Which of 10 crystals of two elements has a density of 15.76 g/cm³, within 0.20 g/cm³? The density is calculated with SevenNet-0 in SevenNet 0.13.0, one candidate at a time.

The mean atomic mass of each candidate is already known:

| candidate | structure | mean atomic mass (u) |
|---|---|---|
| LaF3 | Pnma | 49 |
| CaH2 | rutile | 14 |
| MnNi | R-3m | 57 |
| Na2Te | P6_3/mmc | 58 |
| FeSb | NiAs type | 89 |
| WN | rock salt | 99 |
| Li13Sn5 | P-3m1 | 38 |
| CrN | WC type | 33 |
| TiAl | P4/mmm | 37 |
| Ni3Cu | I4/mmm | 60 |

The search is guided by a trend seen in earlier results for crystals of two elements: where the mean atomic mass is higher, the density is mostly higher as well. The search starts with TiAl, which gives 3.83 g/cm³. To raise the result, a crystal with a higher mean atomic mass is taken: WN (99 u). Its result is 15.80 g/cm³. The result lies within the tolerance, so this crystal is the one sought. The search took two runs.